Which share of Pt replaced by Pd brings the lattice parameter c of AgAu2Pt3 (Amm2) to 14.8082 Å within 0.0070 Å? PET-OMat-S runs in UPET decide it. Runs are possible only at 0, 33.3, 66.7 and 100 %.

At 100 % the result is 14.8451 Å. Too high at the first run, which used the outermost setting. The next run therefore uses 33.3 % and gives 14.7241 Å. A straight line through the last two runs reaches the target near 80 %. The nearest available setting is 66.7 %, which gives 14.8033 Å. The target of 14.8082 Å is met within tolerance, so the search stops here.